## Matching a target density across crystals of three elements

Among 12 crystals of three elements, we look for a density of 3.95 g/cm³, within 0.30 g/cm³. One candidate at a time, PET-OMAD-S calculations in UPET give the density.

Below, each candidate comes with its known mean atomic mass.

```
candidate,mean atomic mass (u)
ZrSi5Ge6 (C2),56
TaNbN2 (P31m),75
Sc3ZrN4 (Pm-3m),35
GaInN2 (P3m1),53
NiPdSi2 (P2_1/m),55
ZrRuP (P-62m),74
Si2As2O (Cmc2_1),44
LiAuSn2 (P-3m1),110
HfAlCu2 (Heusler),83
NiW2B2 (Immm),90
GaIn2P3 (I-4m2),65
HgPbS2 (R-3m),118
```

For crystals of three elements, earlier results link a higher mean atomic mass to a higher density in most cases, and we pick candidates accordingly.

Our first calculation, for GaIn2P3, yields 4.61 g/cm³. Since the value is too high, we try ZrSi5Ge6, which has a lower mean atomic mass (56 u). It gives 4.11 g/cm³. The search therefore ends with this crystal as the one we are looking for.